### The mean nearest-neighbour distance of CdCl2 (single layer) as a function of biaxial strain in its plane

For CdCl2 (single layer), we need the biaxial strain in its plane at which its mean nearest-neighbour distance comes to 2.688 Å within 0.001 Å. We find it with SevenNet-0 runs in SevenNet 0.13.0. We can run at -0.8, 0, +0.8 and +1.6 % only.

The first run, at +1.6 %, gives 2.694 Å. Next comes +0.8 %, chosen because stretching a crystal usually moves its atoms apart and the value so far is too high. This run gives 2.688 Å. Since this falls within the tolerance, no further run is needed.